**Search among crystals of space group R3m that contain oxygen for a chosen minimum direct gap**

Among 9 crystals of space group R3m that contain oxygen, one is sought whose minimum direct gap lies within 0.1 eV of 1.9 eV. Candidates are calculated one after the other, using LAK in VASP. The geometries used here come from an earlier relaxation with PBEsol.

For all candidates, the mean atomic mass is known in advance. It is listed here.

```
candidate,mean atomic mass (u)
ScAlMgO4,23
Ca2Zn3O5,36
CaTi2PbO6,44
Zn4Se3O,64
ScBiO3,60
Sc2O3,28
Zn3Cd2O5,50
In2Cd3O6,60
InGaZnO4,45
```

Within crystals of space group R3m that contain oxygen, the minimum direct gap is mostly smaller where the mean atomic mass is higher. Earlier results show this trend. It guides which candidate comes next. First candidate: Sc2O3, with a minimum direct gap of 4.2 eV. This is too high. A crystal with a higher mean atomic mass is next: InGaZnO4, with 45 u. It gives 2.0 eV. The crystal meets the target. No further candidates are needed.